### TiSi (Pnma) and its lattice parameter c: a scan of share of Si replaced by Ge

This entry records a search for the share of Si replaced by Ge that brings the lattice parameter c of TiSi (Pnma) to 4.9636 Å, with a tolerance of 0.0010 Å. Each run uses PET-OMAD-S in UPET. The settings open to calculation are limited to 0, 6.25, 12.5 and 25 %.

At 6.25 %, the first calculation gives 4.9691 Å.
The value is above the target. One run alone does not indicate the direction, so a second is made at 0 %, giving 4.9638 Å.
The result is within the tolerance, and no further runs are needed.